For InBN2 (P-4m2), the question is which strain along [001] under uniaxial stress gives a band gap of 0.53 eV, within 0.02 eV. Calculations with WC, run in FLEUR, are used to answer it. All structures were first relaxed with r2SCAN. Only then were the listed properties calculated, with a different method. Calculations are available only at the following settings: -1.5, 0, +1.5 and +3 %.

We begin at -1.5 %, where the calculation gives 0.87 eV. The search began at one boundary of the settings, where the value proved too high. Moving to the only side left, it tries 0 % and finds 0.77 eV.

Drawing a straight line through the last two points gives about +3.6 % for the target. The nearest setting we can use is +3 %. It gives 0.54 eV. The value is within the tolerance, which completes the search after three runs.

The complete set of runs described here is given in the table that follows, in chronological order.

```json
[
  {"strain (%)": -1.5, "band gap (eV)": 0.87},
  {"strain (%)": 0, "band gap (eV)": 0.77},
  {"strain (%)": 3, "band gap (eV)": 0.54}
]
```